The task is to find, among 14 crystals that contain fluorine, a crystal with a band gap on the k-point mesh of 1.9 eV, to within 0.2 eV, calculating one candidate at a time with PBE+U in VASP 6.6.1. Gaps under 0.1 eV are given as zero.

The earlier calculations give us the formation energy of every candidate, as the table shows:

\begin{tabular}{lr}
\hline
candidate & formation energy (eV/atom) \\
\hline
NaLiFeF4 (Imma) & -2.86 \\
NbNiO2F2 (C2/c) & -2.45 \\
CaCrF5 (C2/c) & -3.58 \\
Na2CrPdF7 (Imma) & -2.60 \\
ScFeAg2F7 (Imma) & -2.71 \\
ZnFeF5 (P-1) & -2.61 \\
Mn4Sn2O9F2 (C2/m) & -1.81 \\
Li2ZrMnF8 (I-4) & -3.55 \\
K3VF6 (I4/mmm) & -3.15 \\
Na3VF7 (P4/mbm) & -2.98 \\
LiCrHgF6 (P-31c) & -2.66 \\
K2CrAuF8 (Immm) & -2.44 \\
LiCrAgF6 (P-31c) & -2.48 \\
CsNiF3 (P6\_3/mmc) & -2.64 \\
\hline
\end{tabular}

Among earlier results for crystals that contain fluorine, those with a higher formation energy mostly have a smaller band gap on the k-point mesh, so that is what guides the choice here.

The first candidate is ZnFeF5, with a band gap on the k-point mesh of 3.4 eV. The value lies above the target. A crystal with a higher formation energy should help, so K2CrAuF8 (-2.44 eV/atom) is next, giving 2.0 eV. With that result, close to 1.9 eV, this crystal is the one the search was looking for.